At what strain along [001] under uniaxial stress is the volume per atom of TiAlRu2 (P4/mmm) 13.79 Å³, to within 0.01 Å³? We find out with PBEsol calculations in the unnamed plane-wave code. Runs are possible only at 0, +1, +2 and +3 %.

A run at 0 % opens the search with 13.67 Å³.

Because stretching a crystal usually gives it more volume, a value that is too low calls for a step toward +2 %. That run yields 13.79 Å³. The result is close enough to the target of 13.79 Å³. The search stops here.